### Determination of the biaxial strain in the (001) plane at which Ag2O (Pn-3m) attains a prescribed strain normal to the plane

Calculations with LDA, performed with CP2K 2026.2, are used to establish at which biaxial strain in the (001) plane the strain normal to the plane of Ag2O (Pn-3m) comes to 3.04 % within 0.30 %. The settings open to calculation are restricted to -1.6, -0.8, +0.8 and +1.6 %.

The search is begun at +1.6 %, where −3.21 % is obtained. Because the current result is too low and a crystal that is stretched in a plane usually gets thinner across it, the search proceeds to +0.8 %. The value found there is −1.61 %. If the last two runs are joined by a straight line, the target is reached at about −1.53 %. The nearest setting that can be used is −1.6 %, where the value is 3.19 %. This value lies within the tolerance of the target, so the search is concluded after three runs.